The volume per atom of Zn (hcp) is to be brought to 14.188 Å³, within 0.020 Å³, by a suitable choice of strain along [0001] under uniaxial stress. The calculations use PBE+D3(BJ) in CP2K. For this question the available settings are -2, -1, 0, +1 and +2 %. No other values can be computed.

Starting at 0 %, the calculation gives 14.369 Å³. It is known that stretching a crystal usually gives it more volume. As the value obtained so far is too high, the search moves to −2 %, and the result there is 14.187 Å³. Since this falls within the tolerance, the search is complete after two runs. Interpolated between the runs, the setting that gives exactly 14.188 Å³ is close to −1.99 %.